### How the volume per atom of AuPd (R-3m) depends on biaxial strain in the (11-20) plane

For AuPd (R-3m), I searched for the biaxial strain in the (11-20) plane that gives a volume per atom of 16.774 Å³, within 0.040 Å³. The runs used r2SCAN in VASP. At the moment the only settings I can compute are -3, -1.5, 0, +1.5 and +3 %.

At 0 %, the first result is 16.242 Å³. The current value is too low. The relevant fact here is that stretching a crystal usually gives it more volume. Following it, the next setting is +3 %. That run gives 16.757 Å³. That result meets the target within the tolerance. No further runs are needed.